Which of 9 crystals with the Heusler structure that contain ruthenium has a maximum atomic spin moment of 0.73 μB, within 0.05 μB? To answer this, we run PBE calculations in GPAW, one candidate at a time.

The following table shows the volume per atom of the candidates, which earlier calculations provide.

```
candidate	volume per atom (Å³)
FeRu2Sn	15.08
CdNi2Ru	13.88
TiAl2Ru	14.75
CoAg2Ru	15.43
AlCo2Ru	12.55
AgPd2Ru	15.95
CoRu2Sn	14.86
CoCu2Ru	12.49
GaNi2Ru	12.57
```

Earlier results for crystals with the Heusler structure that contain ruthenium show that those with a larger volume per atom mostly have a larger maximum atomic spin moment. I use this to guide the choice.

The first candidate is CoRu2Sn, and its maximum atomic spin moment is 1.98 μB. Because the result is too high, we move to a smaller volume per atom and choose GaNi2Ru (12.57 Å³). Its result is 0.72 μB. The result falls within the tolerance, so this is the crystal the search is after.